The aim is to find the pressure at which ScAlO3 (I4/mcm) has an effective electron mass of 1.121 mₑ, to within 0.005 mₑ. Calculations use WC in SIESTA 5.4.2. The available runs cover 0, 4, 8 and 16 GPa and no other settings.

We start at 16 GPa and obtain 1.063 mₑ. Run one was made at the edge of the available settings. Its value was too low, which leaves settings on one side only. Setting 4 GPa comes next and gives 1.143 mₑ. The straight line through the last two results meets the target at roughly 7.3 GPa. Running at the nearest setting, 8 GPa, gives 1.124 mₑ. With this, the target is met and the search is complete.

Table of runs to date, in the order performed:

| pressure (GPa) | electron mass (mₑ) |
|---|---|
| 16 | 1.063 |
| 4 | 1.143 |
| 8 | 1.124 |